A band gap to order: picking from crystals of space group C2/m

Which of 11 crystals of space group C2/m has a band gap of 4.71 eV, within 0.09 eV? To find out, the band gap is calculated with PBE0 in the unnamed plane-wave code, one candidate at a time. The atomic positions and cell shapes were taken from PBEsol relaxations done beforehand.

The following table lists the known mean atomic mass of each candidate.

```json
[
  {"candidate": "Na2Cu2TeO6", "mean atomic mass (u)": 36.06},
  {"candidate": "CeYAg2Se4", "mean atomic mass (u)": 95.08},
  {"candidate": "Li2Cu2TeO6", "mean atomic mass (u)": 33.14},
  {"candidate": "Zn2AlGa2InO8", "mean atomic mass (u)": 38.57},
  {"candidate": "NaAl3Ag2O6", "mean atomic mass (u)": 34.64},
  {"candidate": "Na2Nb4O11", "mean atomic mass (u)": 34.92},
  {"candidate": "La2AlGaO6", "mean atomic mass (u)": 47.05},
  {"candidate": "Sc3GaIn2N6", "mean atomic mass (u)": 43.19},
  {"candidate": "Cs2BiSbTe4", "mean atomic mass (u)": 138.37},
  {"candidate": "Mn2P2O7", "mean atomic mass (u)": 25.80},
  {"candidate": "Li2Nb4O11", "mean atomic mass (u)": 33.03}
]
```

Within crystals of space group C2/m, earlier results link a higher mean atomic mass to a smaller band gap in most cases. That link steers the choice.

For Sc3GaIn2N6, the first candidate, the result is 3.75 eV. The result is too low. Aiming higher, we pick a candidate with a lower mean atomic mass, namely Mn2P2O7 with 25.80 u, and obtain 5.27 eV. A linear estimate from the last two results points to a mean atomic mass near 32.21 u. The closest remaining candidate is Li2Nb4O11, with 33.03 u, and its result is 4.98 eV. A straight line through the last two results puts the target at a mean atomic mass of about 39.76 u. Of the crystals left, Zn2AlGa2InO8 comes nearest, at 38.57 u, and gives 4.70 eV. That matches the target of 4.71 eV within the tolerance, so the search ends with this crystal.